We search among 9 crystals that contain magnesium for one with a band gap of 1.9 eV. A difference of 0.1 eV is allowed. Each candidate is calculated in turn with WC in SIESTA.

Earlier calculations give the formation energy of each candidate. The table below lists them.

| candidate | structure | formation energy (eV/atom) |
|---|---|---|
| MgZn3O4 | Pm-3m | -1.88 |
| MgCd2Se2S | P3m1 | -0.83 |
| Na4MgAu | I422 | -0.10 |
| MgGa2P2 | R-3m | -0.39 |
| MgCu2 | cubic Laves | -0.15 |
| Mg2Mn2Te3Se | P3m1 | -0.51 |
| Mg2SiGeO6 | C2/m | -2.38 |
| Sr2MgB2Se6 | C2/m | -1.03 |
| MgPb2Br6 | P-3m1 | -1.23 |

For crystals that contain magnesium, earlier results link formation energy and band gap. Where the formation energy is higher, the band gap is mostly smaller. This helps us pick candidates.

Our first choice is MgGa2P2. The calculated band gap is 0.0 eV.

The result is too low. A crystal with a lower formation energy should help. We choose MgZn3O4, at -1.88 eV/atom, and get 1.3 eV.

This lies below the target. So we move to a lower formation energy. Mg2SiGeO6 has -2.38 eV/atom and gives 3.2 eV.

After three runs, the search stops. The results and the search rule point to a formation energy between -2.38 eV/atom and -1.88 eV/atom. None of the remaining candidates lies there. The nearest value came from MgZn3O4: 1.3 eV.